Which of 9 films with (11-20) faces has an ionisation energy of 5.217 eV, within 0.070 eV? The ionisation energy is calculated for one candidate at a time, with PBE in VASP. Listed below, for each candidate, is the band gap as obtained in earlier calculations.

```
candidate	crystal structure	film	band gap (eV)
CdSnTe3(11-20)	R3m	8.9 Å	0.749
Ge(11-20)	P6_3/mmc	8.0 Å, H-capped	1.353
Al2CO(11-20)	P-6m2	10.4 Å	2.328
AlGa2InAs4(11-20)	R3m	6.2 Å	0.407
HfAlN2F(11-20)	P-6m2	11.6 Å	0.580
Al5Ga2N7(11-20)	–	11 Å, Ga at the surface	2.572
SrIn2As2(11-20)	P6_3/mmc	8.6 Å	0.221
MgHg4S5(11-20)	R3m	4.2 Å	1.526
InAlSb2(11-20)	P3m1	4.5 Å	1.483
```

In the earlier results for films with (11-20) faces, the ionisation energy was mostly higher for crystals whose band gap is larger. This trend guided the order in which candidates were examined.

The calculation for the first candidate, SrIn2As2(11-20), yields 3.617 eV. A crystal with a larger band gap is required, as the last value is too low. MgHg4S5(11-20), whose band gap is 1.526 eV, yields 5.775 eV. A straight line through the last two results puts the target at a band gap of about 1.189 eV. Of the remaining candidates, Ge(11-20) comes closest (1.353 eV), and it gives 4.688 eV. A straight line through the last two results puts the target at a band gap of about 1.437 eV. Of the remaining candidates, InAlSb2(11-20) comes closest with 1.483 eV, and it gives 5.178 eV. The target 5.217 eV is thereby met, so this crystal was taken as the one looked for.